The question is which pressure gives MgCN2 (R-3m) a lattice parameter c of 13.99 Å, within 0.01 Å. It was answered by calculations with LDA in CP2K. Calculations are available only at the following settings: 0, 4, 8, 12 and 16 GPa.

The search begins at 0 GPa, which gives 14.10 Å.

The value so far is too high. Since pressure usually shortens the lattice parameters, the next setting to try is 8 GPa, which gives 14.00 Å. This is within the tolerance of the target, so the search stops here after two runs.